Which pressure brings the lattice parameter a of CdS (zinc blende) to 5.69 Å? We accept anything within 0.01 Å. To find out, we run SCAN in GPAW 26.7.0. Nothing between the listed points is computed. The available settings are 0, 2, 4 and 6 GPa.

At 2 GPa, the first run gives 5.79 Å. Right now we are too high. From physics, pressure usually shortens the lattice parameters. So the next run should use 6 GPa. That run gives 5.70 Å. That result falls inside the tolerance. The search ends here, with two runs in total.